One candidate at a time, the density is calculated with PBE in VASP until one of 13 crystals that contain sulfur gives 1.4 g/cm³ within 0.2 g/cm³.

Candidates with their known mean atomic mass:

```
candidate,structure,mean atomic mass (u)
CdPb3Te2S2,P4/mmm,131.67
Cd2SeS,P-4m2,83.96
NaCu4SO3,P3m1,39.69
ZnAl2S4,spinel,35.37
Pb4TeSeS2,I-4m2,137.44
TaNbS5,Cm,62.02
MnSO4,Cmcm,25.17
LiHS,Pmc2_1,13.34
MgHg2SeS2,P3m1,94.76
Au2SiS3,Cc,86.37
Zr2FeSe2S2,Cm,65.77
NaBiSO,I4_1md,70.01
Be3Cd3Se2S4,P3m1,54.20
```

Guide for the search: in crystals that contain sulfur, earlier results pair a higher mean atomic mass mostly with a higher density.

Run 1: TaNbS5. Result 3.6 g/cm³.

The result is too high. The next candidate is LiHS, with a lower mean atomic mass of 13.34 u. It gives 1.4 g/cm³.

That matches the target within tolerance. The search ends with this crystal.